For W2Si (P-31m), we search for the biaxial strain in the (0001) plane that gives a strain normal to the plane of -1.82 % within 0.30 %. The calculations use PBEsol in GPAW. Only the settings -2, -1, +1 and +2 % are open to calculation.

At +2 %, the first run yields -3.08 %. The current result is too low. It is known that a crystal that is stretched in a plane usually gets thinner across it. The search accordingly steps to -1 %, where the value becomes 1.69 %. The last two runs, joined by a straight line, point to about +1.2 %. At +1 %, the nearest available setting, the result is -1.63 %. This lies within the tolerance of the target, so the search ends.